To find the strain along [100] under uniaxial stress at which Ta3WO8 (Pmmm) has a transverse strain of 0.416 % (within 0.040 %), I ran a series of PBE calculations in CP2K. It should be said that the calculations are restricted to -1.6, -0.8, +0.8 and +1.6 %.

At -0.8 %, the calculation gives 0.218 %.

Because a crystal that is stretched in one direction usually shrinks across it, and the current value is too low, the appropriate next step is -1.6 %. The run there gives 0.429 %.

This meets the target within the tolerance. The search is complete after two runs.